# Search for a given minimum direct gap among crystals that contain arsenic

For 15 crystals that contain arsenic, the minimum direct gap is calculated successively with PBE+SOC in GPAW until one is found with a value of 1.7 eV, within 0.1 eV. The atomic positions and cell shapes were taken from earlier relaxations carried out with PBEsol. For all candidates, the mean atomic mass is available beforehand and appears in the table that follows.

\begin{tabular}{lrr}
\hline
candidate & structure & mean atomic mass (u) \\
\hline
GaAlAs2 & Pmn2\_1 & 61.64 \\
Ga3As2P & P6\_3mc & 65.00 \\
Ga3AsP2 & Imm2 & 57.67 \\
Al2AsP & R3m & 39.96 \\
AlAs & wurtzite & 50.95 \\
GaAlAs2 & P-4m2 & 61.64 \\
AlInAsP & Pmm2 & 61.92 \\
GaInAsP & P-4m2 & 72.61 \\
BaCd2As2 & P-3m1 & 102.40 \\
Al3SbAs2 & P3m1 & 58.76 \\
GaAs & zinc blende & 72.32 \\
AlGa2As3 & Cm & 65.20 \\
SrCd2As2 & P-3m1 & 92.46 \\
GaInAsP & P3m1 & 72.61 \\
GaInAsP & Pmm2 & 72.61 \\
\hline
\end{tabular}

Earlier results for crystals that contain arsenic show that those with a higher mean atomic mass mostly have a smaller minimum direct gap, and this tendency guides the choice of candidates.

Starting with GaAs, the calculated minimum direct gap amounts to 0.4 eV.

Because this value is below the target, the next calculation concerns Al2AsP, whose mean atomic mass is lower, at 39.96 u. It returns 2.1 eV.

A linear estimate from the last two results puts the target near a mean atomic mass of 47.57 u. Of the candidates still available, AlAs, at 50.95 u, is closest, and its calculation yields 1.7 eV.

This crystal thus satisfies the condition of the search, which ends here.